This memo sets out a search among 12 crystals that contain silicon for a volume per atom of 23.607 Å³ within 0.600 Å³, calculating one candidate at a time with PBE+D3(BJ) in the unnamed code.

The following table gives the known mean atomic mass for every candidate.

```json
[
  {"candidate": "TiSiS4", "structure": "P-4m2", "mean atomic mass (u)": 34.03},
  {"candidate": "Si2Se3S", "structure": "P1", "mean atomic mass (u)": 54.19},
  {"candidate": "SiGeS4", "structure": "P-4m2", "mean atomic mass (u)": 38.16},
  {"candidate": "Na2SiPbO4", "structure": "Pmmm", "mean atomic mass (u)": 43.16},
  {"candidate": "Mg2ZnSi3N6", "structure": "Cm", "mean atomic mass (u)": 23.52},
  {"candidate": "HfSi2Te8C", "structure": "P3m1", "mean atomic mass (u)": 105.62},
  {"candidate": "SiS2", "structure": "Ibam", "mean atomic mass (u)": 30.74},
  {"candidate": "SiO2", "structure": "I-42d", "mean atomic mass (u)": 20.03},
  {"candidate": "SiPbS4", "structure": "P-4m2", "mean atomic mass (u)": 60.59},
  {"candidate": "MgSiN2", "structure": "P-6m2", "mean atomic mass (u)": 20.10},
  {"candidate": "TiSi2SnS8", "structure": "P-42m", "mean atomic mass (u)": 39.94},
  {"candidate": "SiSeS", "structure": "P3m1", "mean atomic mass (u)": 46.37}
]
```

For crystals that contain silicon, previous results indicate that the volume per atom is mostly larger where the mean atomic mass is higher. The choice of the next candidate follows this trend.

Starting with SiGeS4, the volume per atom comes out at 21.266 Å³.

Next comes TiSi2SnS8, chosen for its higher mean atomic mass of 39.94 u because the last result was too low, and it yields 22.102 Å³.

This is below the target, so a crystal with a higher mean atomic mass was chosen next: Na2SiPbO4, whose mean atomic mass is 43.16 u. It gives 11.639 Å³.

Na2SiPbO4 departs from the rule of thumb, its result lying further from the target, so the mean atomic mass alone is an imperfect guide. Next comes SiPbS4, chosen for its higher mean atomic mass of 60.59 u because the last result was too low, and it yields 23.394 Å³.

This crystal meets the requirement, and no further candidates need checking.